## Target longitudinal speed of sound for SiGe (zinc blende): search over pressure

The aim is to find the pressure at which SiGe (zinc blende) has a longitudinal speed of sound of 6.606 km/s, to within 0.020 km/s. Calculations use PBEsol in VASP 6.6.1. The available runs cover 0, 1.5, 3, 4.5 and 6 GPa and no other settings.

Starting from 3 GPa, the calculation returns 6.518 km/s.

This is too low, and one run does not show which way to go. A second run at 4.5 GPa gives 6.605 km/s. That meets the target of 6.606 km/s within the tolerance. The search ends after two runs.